**A wanted maximum zone-centre phonon frequency without LO shift among crystals of four elements**

The aim is to find, among 12 crystals of four elements, one with a maximum zone-centre phonon frequency without LO shift of 623.1 cm⁻¹, to within 20.0 cm⁻¹. Candidates are calculated one after another with r2SCAN, using the unnamed code. For every candidate the mean atomic mass is known in advance. It is given in the table below.

| candidate | structure | mean atomic mass (u) |
|---|---|---|
| TiTaNb2C4 | I-4m2 | 57.8 |
| ZnCdTeSe | Pmm2 | 96.1 |
| Sr4GeSnO8 | C2/m | 47.8 |
| KLaTi2O6 | P4/mmm | 37.0 |
| CdCu2GeTe4 | I-42m | 102.8 |
| SiGeSn2O8 | Cmmm | 38.8 |
| Rb2SiI5Br | I4mm | 101.5 |
| GaIn2As2P | P3m1 | 80.0 |
| AlGaInAs3 | Imm2 | 72.7 |
| BaCaSn2O6 | Amm2 | 51.1 |
| BeAl2SiAs4 | I-42m | 48.8 |
| MgCdPb2Sb4 | I-4 | 129.8 |

Earlier results for crystals of four elements show that those with a higher mean atomic mass mostly have a lower maximum zone-centre phonon frequency without LO shift. This guides the choice of the next candidate. First calculated: GaIn2As2P, giving 355.5 cm⁻¹. Since the value lies below the target, we take Sr4GeSnO8, whose mean atomic mass is lower at 47.8 u. Its result is 787.2 cm⁻¹. A linear estimate through the last two points gives a mean atomic mass of about 60.0 u. The remaining crystal closest to that is TiTaNb2C4, at 57.8 u. It comes out at 649.0 cm⁻¹. Above the target. Next is AlGaInAs3, with a mean atomic mass of 72.7 u, which is higher. The calculation gives 365.1 cm⁻¹. Summary after four runs: the wanted crystal should have a mean atomic mass somewhere between 57.8 u and 72.7 u, going by the results and the rule behind the search. The untried candidates all lie outside this range, so the search ends here. The closest value obtained was 649.0 cm⁻¹, for TiTaNb2C4.